Identifying a crystal with a specified maximum gap near the Fermi level among point defects in crystals that contain tin

The task is to identify, among 11 point defects in crystals that contain tin, one with a maximum gap near the Fermi level of 0.578 eV within 0.060 eV. Calculations with GFN1-xTB in tblite are carried out for one candidate at a time. Earlier calculations provide the distance to the site's neighbours for every candidate, as set out in the following table.

| candidate | crystal structure | defect | mean distance to neighbours (Å) |
|---|---|---|---|
| Si6SnC7 | R3m | 5.56% Ga | 2.062 |
| Si7SnC8 | F-43m | 12.5% As | 2.301 |
| Si4Ge5Sn | Cm | Ga-doped, cell of 30 atoms | 2.538 |
| Si3Ge6Sn | Cm | As-doped, cell of 30 atoms | 2.500 |
| Si5SnC6 | Cm | In-doped, cell of 36 atoms | 2.246 |
| Si11Sn | Cm | P-doped, cell of 36 atoms | 2.480 |
| Si7Ge8Sn | Cm | Al-doped, cell of 32 atoms | 2.490 |
| Si5SnN8 | Pm | Ge-doped, cell of 28 atoms | 1.932 |
| Si4SnC5 | P3m1 | Sc-doped, cell of 40 atoms | 2.051 |
| Si3SnC4 | R3m | Bi-doped, cell of 32 atoms | 2.167 |
| Si5Ge6Sn | C2 | Ga-doped, cell of 48 atoms | 2.545 |

Earlier results for point defects in crystals that contain tin show that those with a larger distance to the site's neighbours mostly have a smaller maximum gap near the Fermi level, and this guides the choice of candidates.

1. The first candidate is Ga-doped Si5Ge6Sn, whose maximum gap near the Fermi level comes out as 0.349 eV.
2. The last result is too low, so a crystal with a smaller distance to the site's neighbours was taken next: P-doped Si11Sn, with a distance to the site's neighbours of 2.480 Å. It gave 0.532 eV.

As this agrees with the target of 0.578 eV, the crystal in question is the one sought, found after two runs.